Which of 12 crystals that contain hafnium has a volume per atom of 11.79 Å³, within 0.30 Å³? I calculated the volume per atom with PET-MAD-S 1.6 in UPET 0.3.1, one candidate at a time. The mean atomic mass of each candidate is already known and is listed below.

| candidate | mean atomic mass (u) |
|---|---|
| ZrHfTa2O8 (Pm) | 63.3 |
| ZrHf2Si4SnO16 (Immm) | 39.0 |
| Zr3HfC4 (P4/mmm) | 62.5 |
| HfGe2N4 (I-42d) | 54.3 |
| ZrHfRe4 (P6_3mc) | 169.1 |
| ZrHfTiPb3O9 (P3m1) | 72.2 |
| ZrHf4N5 (Immm) | 87.5 |
| Li2HfWS6 (R3) | 56.9 |
| Ba2HfPbO6 (P4/mmm) | 75.6 |
| Cs2HfS3 (P2_1/m) | 90.1 |
| HfTaV2Si4 (Pmmm) | 71.7 |
| Hf3Ti4N7 (Immm) | 58.9 |

I relied on a trend seen in earlier results for crystals that contain hafnium: where the mean atomic mass is higher, the volume per atom is mostly larger as well. For the first candidate, ZrHf2Si4SnO16, the volume per atom is 10.09 Å³. That is too low, so I turned next to a crystal with a higher mean atomic mass: HfGe2N4, whose mean atomic mass is 54.3 u. It gives 11.78 Å³. So this is the crystal that the search was meant to find, reached after two runs.